Calculations with HSE06 in VASP 6.6.1 were used to determine the biaxial strain in its plane at which W2Te3S (single layer) attains a minimum direct gap of 1.840 eV, within 0.020 eV. Each structure had been relaxed with PBEsol before the present calculations. Only the settings -1.5, 0, +1.5 and +3 % are accessible in the present set of runs.

We started at 0 %, which gives 1.776 eV. This is too low. Since one run does not show which direction to take, a second run was made at +1.5 %, giving 1.629 eV.

The last step went the wrong way, so the next run was made on the other side, at -1.5 %. It gives 1.838 eV. This lies within the tolerance, and the search for 1.840 eV ended after three runs.